Locating a crystal with a specified elastic constant C11 among crystals that contain germanium

Which of the 13 crystals that contain germanium has an elastic constant C11 of 72 GPa, to within 10 GPa? The elastic constant C11 is calculated for one candidate at a time with PET-MAD-S 1.6 in UPET 0.3.1.

The volume per atom of each candidate is known from earlier calculations and is listed below.

```
candidate,structure,volume per atom (Å³)
NbRuGe,P-6m2,15.44
YPdGe,half-Heusler,21.78
GeSe,R3m,23.57
TiW2Si5Ge,I4mm,13.76
ZnGeAsP,R3m,21.50
NbSi2Ge2C,P3m1,15.62
TaSiGe2,R3m,22.86
HfNbGe2,P4/mmm,18.80
WSiGe,I4mm,14.18
Si3Ge3N8,R-3m,9.03
Si7Ge3C4,R3m,14.21
TiWGe2,P4mm,15.53
GeSn2Pb,R3m,33.96
```

The choice of candidate is guided by earlier results for crystals that contain germanium: in these, the volume per atom and elastic constant C11 mostly move in opposite directions, so a larger volume per atom points to a lower elastic constant C11.

1. The calculation for Si7Ge3C4, the first candidate, yields an elastic constant C11 of 201 GPa.
2. As the value exceeds the target, a crystal with a larger volume per atom is chosen next. This is HfNbGe2, at 18.80 Å³, and the result is 219 GPa.
3. Unexpectedly, HfNbGe2 moves the result away from the target, indicating that more than the volume per atom is at work. Further candidates are therefore calculated. As the value exceeds the target, a crystal with a larger volume per atom is chosen next. This is GeSe, at 23.57 Å³, and the result is 83 GPa.
4. Too high. The next choice is GeSn2Pb, whose volume per atom of 33.96 Å³ is larger, and it yields 71 GPa.

The value is close enough to 72 GPa, so this is the crystal required.